The search covers 10 palladium-doped crystals that contain platinum, with the goal of a change in volume per atom of −0.517 % within 0.060 %. One candidate at a time is calculated with PBE, run in the unnamed plane-wave code. The table below gives the distance to the site's neighbours of each candidate, taken from earlier calculations.

```
candidate   crystal structure                                                              defect  mean distance to neighbours (Å)
Al3CoNiPt                C2/m                                          Pd-doped, cell of 24 atoms                             2.75
NiPtSi2                Pmc2_1                                          Pd-doped, cell of 32 atoms                             2.62
Cu6PtAs                 Fm-3m                                          Pd-doped, cell of 32 atoms                             2.65
Al3CuPt                  P3m1  Pd-doped, +2% biaxial strain in the (0001) plane, cell of 45 atoms                             2.69
PtRu2                    Immm                                          Pd-doped, cell of 27 atoms                             2.76
CoNiPt2Si4                 Pm                                          Pd-doped, cell of 32 atoms                             2.62
Au3Pt5                 I4/mmm                                          Pd-doped, cell of 32 atoms                             2.83
Pt2Si3               P6_3/mmc                                          Pd-doped, cell of 30 atoms                             2.56
Al2CoPt                P4/mmm                                          Pd-doped, cell of 32 atoms                             2.79
Pt                        fcc                                          Pd-doped, cell of 27 atoms                             2.80
```

Among palladium-doped crystals that contain platinum, a larger distance to the site's neighbours has mostly gone together with a smaller change in volume per atom in earlier results, and the search uses this as a guide.

We begin with Pd-doped Al3CuPt, for which the calculation gives 0.004 %.

Since the last result is too high, Pd-doped PtRu2 is chosen next for its larger distance to the site's neighbours of 2.76 Å. The calculation gives 0.302 %.

Against the rule of thumb, Pd-doped PtRu2 gave a value further from the target. The distance to the site's neighbours alone does not decide the outcome, and the search goes on. To bring the value down toward the target, we move to a larger distance to the site's neighbours with Pd-doped Pt, whose distance to the site's neighbours is 2.80 Å. Its result is −0.128 %.

As the result exceeds the target, we turn to a crystal with a larger distance to the site's neighbours, namely Pd-doped Au3Pt5 (2.83 Å), which yields −0.491 %.

That value is close enough to the target of −0.517 %, so this crystal is the one sought.